At what pressure does CdSe (wurtzite) reach a density of 5.75 g/cm³, within 0.01 g/cm³? To find out, I run calculations with Stillinger-Weber in LAMMPS. The calculations can be set up at 0, 0.5, 1 and 1.5 GPa, and at no other settings.

The run at 1.5 GPa comes out at 5.90 g/cm³. The value so far is too high. Since pressure raises the density, the next run moves to 0.5 GPa, which gives 5.79 g/cm³. A straight line through the last two runs reaches the target at about 0.14 GPa. The nearest available setting is 0 GPa, which gives 5.74 g/cm³. The result is within the tolerance, so no further runs are needed. The search took three runs in total.